Which of 10 crystals that contain phosphorus has an effective electron mass of 0.342 mₑ, within 0.010 mₑ? To answer this, the candidates are calculated one at a time with PBEsol in the unnamed plane-wave code. The following table collects known values. It lists the band gap of each candidate, as found in earlier calculations.

```
candidate   structure  band gap (eV)
Al6Sb3AsP2       Pmm2          0.791
Mg2Si2As3P         C2          1.065
Zn3Si2GeP6         C2          0.541
CaCdSn2P4         I-4          0.755
Ga7As6P            R3          0.612
Al4SbAsP2        Pmm2          0.454
Li4PH          I4_1/a          1.088
B3PC6N2            P1          1.599
ZnBeGeSnP4        I-4          0.991
AlGaIn4P6          Cm          0.963
```

Among crystals that contain phosphorus, the band gap and the effective electron mass mostly rise together. So a larger band gap points to a larger effective electron mass. This guides the next choice.

1. AlGaIn4P6 is the first candidate. Its effective electron mass is 0.090 mₑ.
2. Since this is too low, Li4PH is chosen next. Its band gap, 1.088 eV, is larger. It gives 0.332 mₑ.

This crystal fits. Two runs were made in all.